How the biaxial strain in the (0001) plane sets the density of Zr4VC5 (R-3m)

Suppose we need the density of Zr4VC5 (R-3m) to be 6.45 g/cm³, to within 0.01 g/cm³. At which biaxial strain in the (0001) plane does that happen? Calculations with PET-MAD-S 1.6 in UPET 0.3.1 can tell us. Keep in mind that runs can only be done at the following settings: -1.5, -0.75, 0, +0.75 and +1.5 %.

At -1.5 %, the first run comes out at 6.59 g/cm³. So far the value is too high. Since stretching a crystal usually lowers its density, the next setting should lie on the side this points to, so we try -0.75 %. It gives 6.52 g/cm³. Next, we draw a straight line through the last two points. It meets the target near 0.00 %, so we run at 0 %, the closest setting, and get 6.45 g/cm³. This result is close enough to the target of 6.45 g/cm³, and the search stops here after three runs.